Which of 10 films that contain aluminium has an electron affinity of 3.82 eV, within 0.06 eV? The electron affinity is calculated with LDA in CP2K, one candidate at a time.

The following table lists the band gap for every candidate, taken from earlier calculations.

```
candidate            crystal structure                     film  band gap (eV)
Al5SbAs2P2(010)                   Imm2                    4.0 Å           1.29
LaAlO3(100)                     I4/mcm                    8.1 Å           3.66
ScZnAlO4(11-20)                    R3m                    6.5 Å           2.66
Al2GaAs2P(010)                    Imm2                   11.9 Å           1.04
Zn7Al7P5S7N2(11-20)                  –   13 Å, N at the surface           1.64
AlGaSbP(11-20)                     R3m                    8.2 Å           0.89
GaAlN2(11-20)                     P3m1                    9.5 Å           2.42
Al4Ga3In2N9(010)                     –  14 Å, In at the surface           0.41
Al2InSbAs2(100)                   Imm2                    8.4 Å           0.84
Al2In2BAs5(010)                     Cm                    7.9 Å           0.88
```

Earlier results for films that contain aluminium show that those with a larger band gap mostly have a smaller electron affinity. This guides the choice among the candidates.

1. The first candidate is Al4Ga3In2N9(010), with an electron affinity of 4.52 eV.
2. The value is too high. With a larger band gap of 1.64 eV, Zn7Al7P5S7N2(11-20) is next and gives 3.82 eV.

This crystal meets the target of 3.82 eV within the tolerance and is the one that was looked for.